At which share of Ge replaced by Si does GeO2 (P4_12_12) have a density of 3.671 g/cm³? Tolerance 0.070 g/cm³. Runs use PBE in VASP. We can compute at 0, 25, 50, 75 and 100 % and at no other settings.

First calculation at 75 % gives 2.566 g/cm³. Under the target. A second setting is needed, 50 %. Result is 2.979 g/cm³. From a straight line through the last two results: about 8 %. Nearest setting, 0 %, gives 3.662 g/cm³. That is within the tolerance. We stop here.

The runs above, listed in order:

```
share replaced (%)  density (g/cm³)
75                            2.566
50                            2.979
0                             3.662
```